The question addressed is at which biaxial strain in the (010) plane the density of KTaCu2Se4 (Ama2) reaches 5.30 g/cm³, within 0.01 g/cm³. This is answered by r2SCAN calculations in VASP. Only the settings -2, -1, 0, +1 and +2 % are available for the runs.

A first run was made at 0 %, giving 5.24 g/cm³. With the value so far being too low, the search is moved towards −2 %, because stretching a crystal usually lowers its density. This run gives 5.36 g/cm³. The linear estimate based on the last two runs is about −1.0 %. Since −1 % is the nearest available setting, it was chosen, giving 5.30 g/cm³. The value is accepted, since it falls within the tolerance of the target. The search ends after three runs.